At which share of Al replaced by Hf does AlNi (CsCl type) have a distance to the site's neighbours of 2.598 Å? Tolerance 0.005 Å. Runs use BEEF-vdW in VASP. We can compute at 0, 3.12, 6.25 and 12.5 % and at no other settings.

First run at 3.12 %: 2.584 Å.

Value too low so far. Direction unknown, so tried 0 %. Got 2.510 Å.

Direction was wrong. Other side, 12.5 %, gives 2.608 Å.

Results at 3.12 % and 12.5 % bracket the target. Tried 6.25 %. Got 2.585 Å.

6.25 % and 12.5 % are neighbours, and the target of 2.598 Å falls between their results. Neither is close enough. The search ends without a match. Best is 12.5 %, at 2.608 Å. Linear interpolation gives about 9.8 % for the target.